So, for Li2NbMnO4 (Imma), we're looking for the biaxial strain in the (010) plane where the density comes out at 4.36 g/cm³, within 0.01 g/cm³. Each run is a MACE-MPA-0 calculation in MACE. Here the choice is fixed in advance: a run is possible at -0.75, 0, +0.75 and +1.5 % and at no other setting.

We start at 0 % and get 4.45 g/cm³. Here is the reasoning. The value is too high, and stretching a crystal usually lowers its density. Following that, we pick +0.75 % and get 4.41 g/cm³. A linear estimate from the last two runs points to about +1.69 %. Taking the nearest available setting, +1.5 %, we get 4.36 g/cm³. So we are within the tolerance of the target and can stop here.